For GaInCu2O4 (P-3m1), we look for the pressure at which the band gap comes to 0.678 eV, allowing 0.010 eV either way. We use PW91 in GPAW for each calculation. The crystal structures themselves come from an earlier relaxation with PBEsol, a separate method. Only the settings 0, 3, 6, 9 and 12 GPa can be used for the runs, so we have to pick from this list.

Our first run is at 0 GPa. It gives 0.499 eV. Here is what we know so far: the first run used the end of the range, and its value is too low. The remaining settings all lie on one side of it. Trying 3 GPa next, we get 0.568 eV. The linear estimate from the last two runs is about 7.8 GPa. The closest setting we can use is 9 GPa, which gives 0.679 eV. This falls within the tolerance, so the search is finished.